Goal: a volume per atom of 38.18 Å³ (within 0.02 Å³) for Ba3Sn2 (P4_32_12), reached by changing the strain along [001] under uniaxial stress. Calculations were done with PBEsol in VASP 6.6.1. Runs were only possible at -1, -0.5, 0, +0.5 and +1 %.

The first run, at 0 %, gave 38.00 Å³. Because stretching a crystal usually gives it more volume and the last result was too low, the next setting followed directly: +1 %. Its run gave 38.17 Å³. It lay within the tolerance, and the search stopped there.